Screening crystals that contain iridium for density of states near the Fermi level

Among 12 crystals that contain iridium, the one sought has a density of states near the Fermi level of 0.56 states/eV per atom, allowing 0.04 states/eV per atom. Its density of states near the Fermi level is obtained candidate by candidate with PBE in FLEUR.

For every candidate the mean atomic mass is already available:

| candidate | mean atomic mass (u) |
|---|---|
| CuAgPtIr (P3m1) | 140 |
| LaIrSi3 (I4mm) | 83 |
| PtIr3 (Cmmm) | 193 |
| Al3Ir (P6_3/mmc) | 68 |
| PtIrRu3Si5 (P4mm) | 83 |
| IrMo (Pmma) | 144 |
| Zr2VIr3Si3 (Amm2) | 99 |
| Ni3Ir3Si2Ge (P-6) | 98 |
| Ni3IrSi3Ge (Pm) | 66 |
| Pt3Ir (P4/mmm) | 194 |
| CoCuAgIr (P3m1) | 106 |
| Al3CoNiIr (P4mm) | 65 |

Earlier results for crystals that contain iridium show that those with a higher mean atomic mass mostly have a higher density of states near the Fermi level. This guides the choice among the candidates.

For PtIr3, the first candidate, the calculation gives 1.25 states/eV per atom. Too high a value calls for a lower mean atomic mass. The candidate CuAgPtIr, with 140 u, is calculated next and gives 1.18 states/eV per atom. Since the result exceeds the target, LaIrSi3 follows, its mean atomic mass being lower at 83 u. The result is 0.33 states/eV per atom. On a straight line through the previous two results, the target falls at a mean atomic mass of about 98 u. Next is Ni3Ir3Si2Ge (98 u), giving 0.57 states/eV per atom. This is the crystal the search was looking for, found after four runs.